## A screen of sheets that contain sulfur by electron affinity

Among 11 sheets that contain sulfur, the search looks for one with an electron affinity of 5.036 eV (within 0.060 eV). Each candidate is calculated separately with r2SCAN+D3(BJ) in the unnamed plane-wave code. The table below lists the band gap of each candidate, taken from earlier calculations.

<table>
<tr><th>candidate</th><th>form</th><th>band gap (eV)</th></tr>
<tr><td>SbS2</td><td>single layer</td><td>1.67</td></tr>
<tr><td>HfTiSe2S2</td><td>3 layers</td><td>0.31</td></tr>
<tr><td>ZnGa2S4</td><td>single layer</td><td>1.77</td></tr>
<tr><td>WSeS</td><td>single layer</td><td>1.83</td></tr>
<tr><td>SiS</td><td>2 layers</td><td>0.35</td></tr>
<tr><td>Cu2WS4</td><td>3 layers</td><td>1.63</td></tr>
<tr><td>NbReMoS6</td><td>single layer</td><td>1.22</td></tr>
<tr><td>BiSbS2I2</td><td>2 layers</td><td>1.96</td></tr>
<tr><td>Sb4Se3S3</td><td>single layer</td><td>0.73</td></tr>
<tr><td>ZrSeS</td><td>single layer</td><td>0.92</td></tr>
<tr><td>SiS2</td><td>single layer</td><td>1.79</td></tr>
</table>

Within sheets that contain sulfur, previous results show an opposite trend between the two properties: as the band gap increases, the electron affinity mostly decreases. The next candidate is chosen with this in mind. The search begins with BiSbS2I2, which gives 3.935 eV. Too low, so the next choice is ZrSeS, whose band gap is smaller (0.92 eV). The result is 5.283 eV. By a linear estimate from the last two results, the target corresponds to a band gap near 1.11 eV. The closest remaining candidate is NbReMoS6 (1.22 eV), which yields 4.606 eV. The search ends here without a match. Judging by the results so far and by the rule that guided the search, the wanted crystal should have a band gap between 0.92 eV and 1.22 eV, but none of the untried candidates lies in that range. The closest result was that of ZrSeS, at 5.283 eV.